### Cu2TeSe (P-6m2): setting the Fermi velocity by changing the biaxial strain in the (0001) plane

At which biaxial strain in the (0001) plane does the Fermi velocity of Cu2TeSe (P-6m2) reach 6.058 ×10⁵ m/s, within 0.020 ×10⁵ m/s? Calculations with PBE in the unnamed code answer this. Only the values -3, -2, -1 and 0 % can be sampled in the calculations.

At 0 %, the first run gives 6.154 ×10⁵ m/s. Run one used the outermost setting, and the value came out too high. The remaining settings are all on one side. The search moved to −1 %. This run gave 6.099 ×10⁵ m/s. The last two runs, joined by a straight line, point to about −1.7 %. At −2 %, the nearest available setting, the result is 6.013 ×10⁵ m/s. None of the available settings fits. The target of 6.058 ×10⁵ m/s lies between the results of the neighbouring settings −2 % and −1 %. Neither is close enough. The best is −1 %, which gives 6.099 ×10⁵ m/s. By a straight line, the target would be reached at about −1.5 %.